For Cu3PSe4 (Pmn2_1), the biaxial strain in the (100) plane is sought at which the density equals 5.602 g/cm³ within a tolerance of 0.006 g/cm³. The density is calculated with PBEsol using VASP. Calculations are available only at -1, -0.5, 0, +0.5 and +1 %.

Initially, a run is made at 0 %. It returns 5.575 g/cm³. Because stretching a crystal usually lowers its density, a value that is too low points to -1 % as the next setting. This run gives 5.634 g/cm³.

A straight line through the last two runs reaches the target at about -0.46 %. The nearest available setting lies at -0.5 %, where the result is 5.604 g/cm³. The value is thus close enough to the target of 5.602 g/cm³, and the search concludes.

The runs described above are listed below in the order in which they were carried out.

```
strain (%)  density (g/cm³)
0                     5.575
-1                    5.634
-0.5                  5.604
```